# Reaching a set mean nearest-neighbour distance in Ni3Pt2Si3Ge2 (P3m1) by adjusting the pressure

Which pressure brings the mean nearest-neighbour distance of Ni3Pt2Si3Ge2 (P3m1) to 2.3724 Å, give or take 0.0020 Å? The answer comes from PBEsol calculations in VASP. The data set covers 0, 3, 6 and 12 GPa and no intermediate settings.

First, at 0 GPa: 2.3863 Å. The value so far is too high. Since pressure usually brings the atoms closer together, the next run uses 3 GPa, which gives 2.3725 Å. That result is close enough to 2.3724 Å, and the search stops after two runs.